Screening crystals of space group I-42d for a target band gap

We look for a crystal with a band gap of 1.6 eV, within 0.1 eV, among 11 crystals of space group I-42d. Each candidate is calculated separately with MS-PBEl, using VASP 6.6.1.

The mean nearest-neighbour distance of each candidate is already known from earlier calculations and is listed in the table below.

```
candidate  mean nearest-neighbour distance (Å)
AgInTe2                                 2.7919
Hf2GeN4                                 1.9181
LiGaSe2                                 2.4694
GaCuSe2                                 2.4229
HfGe2N4                                 1.8881
GaAuSe2                                 2.4960
GaCuS2                                  2.3076
CuBSe2                                  2.1644
GaAgSe2                                 2.4975
MgGeAs2                                 2.5005
CdSnAs2                                 2.6496
```

The search is guided by a trend seen in earlier results for crystals of space group I-42d, where a larger mean nearest-neighbour distance mostly comes with a smaller band gap. Starting with GaCuSe2, we obtain 0.3 eV. Since the last result is too low, CuBSe2 is chosen next for its smaller mean nearest-neighbour distance of 2.1644 Å. The calculation gives 1.7 eV. The result falls within the tolerance, so this crystal is the one sought, found after two runs.